# Screening crystals that contain tin for a target band gap

Which of 14 crystals that contain tin has a band gap of 2.590 eV, within 0.200 eV? The band gap is calculated with TASK in GPAW 26.7.0, one candidate at a time. Before these calculations, the structures had been relaxed with PBE.

We already know the mean atomic mass of each candidate. The values are these:

```
candidate   structure  mean atomic mass (u)
Si3SnO8          C2/m                  27.6
Zr3Sn3N8           R3                  53.0
HfSi2SnO8         P-1                  40.1
SnC              P3m1                  65.4
CaHgSnSe3         P-6                  99.4
SnPbO3         P4/mbm                  74.8
SnO2             Pbcn                  50.2
SnSiO4         Pmn2_1                  35.1
SnSiO4           Cmmm                  35.1
Si4Ge6SnPb         C2                  72.8
Co3Sn2S2         R-3m                  68.3
SnS2             Pa-3                  60.9
HfSnO4           Cmmm                  60.2
CdSnSe2          P3m1                  97.3
```

In crystals that contain tin, as earlier results show, the band gap is mostly smaller where the mean atomic mass is higher. This points to which candidate to take. The first candidate is Si4Ge6SnPb, with a band gap of 0.355 eV. The result is below the target. We therefore turn to a crystal with a lower mean atomic mass, namely HfSi2SnO8 (40.1 u), and obtain 4.200 eV. The linear estimate from the last two results is a mean atomic mass of about 53.8 u. Of the crystals left, Zr3Sn3N8, at 53.0 u, is nearest, and it gives 1.994 eV. A linear estimate based on the last two results points to a mean atomic mass of about 49.5 u. We take SnO2, whose mean atomic mass of 50.2 u is closest among those left, and get 2.482 eV. No further crystals need to be checked, since this one is within the tolerance of the target.